Which of 9 crystals that contain lanthanum has a linear thermal expansion coefficient at 300 K of 11 ×10⁻⁶/K, within 1 ×10⁻⁶/K? The linear thermal expansion coefficient at 300 K is calculated for one candidate at a time with PET-OMAD-S in UPET.

For each candidate, the Debye temperature is already known from previous calculations:

```
candidate   structure  elastic Debye temperature (K)
La2PSe         P4/mmm                          216.4
La2PS          P4/mmm                          247.0
LaOs2Si2       I4/mmm                          337.8
LaZn5          P6/mmm                          292.6
LaNbO4           C2/c                          340.0
LaBi3      Cu3Au type                          105.6
LaRu2P2        I4/mmm                          368.9
LaSi             Pnma                          271.8
LaYV2O8         I-4m2                          430.3
```

For crystals that contain lanthanum, previous calculations show a trend: as the Debye temperature rises, the linear thermal expansion coefficient at 300 K mostly falls. A higher Debye temperature therefore suggests a smaller linear thermal expansion coefficient at 300 K.

The first candidate is LaBi3, with a linear thermal expansion coefficient at 300 K of 25 ×10⁻⁶/K.

Since the value exceeds the target, LaZn5 follows, with a higher Debye temperature of 292.6 K. It yields 22 ×10⁻⁶/K.

This is too high, so a crystal with a higher Debye temperature is next: LaYV2O8, with 430.3 K. It gives 3 ×10⁻⁶/K.

The last two results, joined by a straight line, reach the target at a Debye temperature of about 372.3 K. Next comes LaRu2P2, the closest left at 368.9 K, which gives 13 ×10⁻⁶/K.

No crystal meeting the condition was found in four runs. Taken together with the guiding rule, the results narrow the wanted Debye temperature to the interval between 368.9 K and 430.3 K. The untried candidates all lie outside it, so the search ends. The closest value obtained was 13 ×10⁻⁶/K, for LaRu2P2.